# A search of crystals that contain bromine by effective hole mass

The question is which of 12 crystals that contain bromine has an effective hole mass of 1.03 mₑ, within 0.08 mₑ. I calculated the effective hole mass for one candidate at a time, with PBEsol in CP2K 2026.2.

Earlier calculations give the minimum direct gap of each candidate. Here they are:

| candidate | structure | minimum direct gap (eV) |
|---|---|---|
| SrMgBr4 | P4/mmm | 1.884 |
| Cs3Bi2Br9 | P-3m1 | 2.364 |
| Cs2BrCl | P4/mmm | 4.515 |
| Cu2IBr | R3m | 0.332 |
| Cs2Tl2BrCl5 | I4mm | 1.210 |
| RbAgBr2 | P-3m1 | 1.890 |
| Cs3I2Br | C2/m | 3.794 |
| RbBrO3 | R3m | 3.482 |
| CsBrO3 | R3m | 3.721 |
| KPb2Br5 | I4/mcm | 2.915 |
| In3IBr2 | P-6m2 | 0.717 |
| K2CuBiBr6 | Fm-3m | 1.359 |

Earlier results for crystals that contain bromine show that those with a larger minimum direct gap mostly have a larger effective hole mass. I used that to choose among the candidates. The search began with CsBrO3. That gives 3.06 mₑ. The value is too high. Next came In3IBr2, with a smaller minimum direct gap of 0.717 eV. That gives 0.17 mₑ. Joining the last two results with a straight line, the target falls at a minimum direct gap of about 1.611 eV. Of the remaining crystals, K2CuBiBr6 is closest, at 1.359 eV. It gives 0.36 mₑ. The linear estimate from the last two results points to a minimum direct gap near 3.623 eV. The closest remaining candidate is RbBrO3, with 3.482 eV. Its result is 2.38 mₑ. The last two results, on a straight line, reach the target at a minimum direct gap near 2.063 eV. Among the candidates left, RbAgBr2 is nearest with 1.890 eV. It comes out at 1.07 mₑ. This is the one. The search among the crystals stops here.